For Zn5Hg2TeS6 (R3m), the question is which biaxial strain in the (0001) plane gives a density of 5.54 g/cm³ within 0.01 g/cm³. Each run is an r2SCAN+D3(BJ) calculation in VASP 6.6.1. The entries for this crystal cover -2, -1, 0, +1 and +2 % and no other settings.

The search begins at −1 % with a result of 5.67 g/cm³. The current result is too high, and stretching a crystal usually lowers its density. The search therefore moves to 0 %. This gives 5.60 g/cm³. Drawing a straight line through the last two runs puts the target near +0.9 %. The closest available setting is +1 %, which gives 5.53 g/cm³. This satisfies the tolerance. No more settings are tried.